## Worked example: searching crystals that contain gallium for a target band gap

Our goal is a crystal with a band gap of 1.134 eV, allowing 0.100 eV either way. There are 15 crystals that contain gallium to choose from, and each calculation, done with r2SCAN in GPAW 26.7.0, covers one of them. For each candidate, the mean nearest-neighbour distance is known from earlier calculations and is shown in the table.

| candidate | mean nearest-neighbour distance (Å) |
|---|---|
| GaSi (wurtzite) | 2.38 |
| Ga2AgAsS2 (I-4m2) | 2.39 |
| Ga2AsP (P-4m2) | 2.40 |
| ZnAlGaS4 (I-4) | 2.28 |
| AlGaInBiSb4 (I-4) | 2.75 |
| LuGa5Co (P4/mmm) | 2.57 |
| LiGaTe2 (I4/mcm) | 2.82 |
| ZrGa3 (I4/mmm) | 2.75 |
| Ga2In4Sb3As3 (Pmn2_1) | 2.61 |
| GaCuHg2S4 (Ama2) | 2.37 |
| Ga3AlN4 (P3m1) | 1.94 |
| Ga2CuAsS2 (I-4m2) | 2.34 |
| AlGaRh2 (Heusler) | 2.60 |
| Ga2BP3 (P3m1) | 2.17 |
| GaBPN (P3m1) | 1.78 |

Earlier results for crystals that contain gallium show that those with a larger mean nearest-neighbour distance mostly have a smaller band gap. We use this to guide the choice.

1. Starting with GaSi, we get 0.000 eV.
2. Since the result is too low, Ga2BP3 comes next. Its mean nearest-neighbour distance of 2.17 Å is smaller. The calculation gives 1.083 eV.

That matches the target of 1.134 eV, so the search ends with this crystal.